**Crystals that contain selenium: looking for a given minimum direct gap**

Out of 14 crystals that contain selenium, we want one whose minimum direct gap comes to 6.00 eV, with a tolerance of 0.08 eV. The minimum direct gap is computed with HSE06@PBE in GPAW, one candidate after another. Structure relaxation was done beforehand, using r2SCAN. The table below lists the mean atomic mass of each candidate, which is already known.

```
candidate,structure,mean atomic mass (u)
K3NaSe2O8,P-3m1,30
Be3Cd3SeS5,P3m1,50
ZnBeCdSe3,P3m1,71
CdPbSeS,P3m1,108
Cd5HgSeS5,Cm,83
MgZn2Te2Se,Cm,82
Mg5PbSe3S3,Cm,55
Mg4Te3Se,I-42m,70
Ca3Zn2CdSe3S3,P31m,58
SrMgSe2,P4/mmm,67
Zn3SeS2,Imm2,57
MgSe,zinc blende,52
Cd3SeS2,R3,80
BeCd5SeS5,Cm,68
```

For crystals that contain selenium, earlier results suggest that the mean atomic mass and the minimum direct gap move in opposite directions: a higher mean atomic mass mostly means a smaller minimum direct gap. The choice of candidate follows this rule.

The first candidate is MgZn2Te2Se, and its minimum direct gap comes out as 1.76 eV. We are below the target. The next crystal, K3NaSe2O8, has a lower mean atomic mass (30 u) and gives 5.98 eV. This crystal meets the target of 6.00 eV within the tolerance, so we stop after two runs.